Search over pressure for a chosen volume per atom of GeSnO2 (Cmc2_1)

At which pressure does the volume per atom of GeSnO2 (Cmc2_1) come to 15.497 Å³, within 0.080 Å³? This was determined from rev-vdW-DF2 calculations in VASP 6.6.1. Calculations can be carried out at 0, 1, 2 and 4 GPa only.

At 0 GPa, a value of 16.506 Å³ is obtained. The value so far is too high. Since pressure lowers the volume per atom, the next run uses 1 GPa, which gives 15.949 Å³. A straight line through the last two runs reaches the target at about 1.8 GPa. The nearest available setting is 2 GPa, which gives 15.515 Å³. That lies within the tolerance, and no further runs were needed.